### Al2O3 (R-3c): finding the biaxial strain in the (0001) plane that gives the wanted in-plane stress

At what biaxial strain in the (0001) plane does the in-plane stress of Al2O3 (R-3c) reach 7.8 GPa, within 0.8 GPa? We answer this with PBE calculations in the unnamed code. Pick from -1.5, -0.75, +0.75 and +1.5 %. Those are the only settings we can run.

First run: at -0.75 %, we get -4.2 GPa. The last value was too low. Since more stretching needs more tensile stress, the right move is toward +0.75 %. The result there is 4.0 GPa. A straight line through the last two runs reaches the target at about +1.45 %. The nearest available setting is +1.5 %. It gives 7.8 GPa. That falls within the tolerance. We are done after three runs.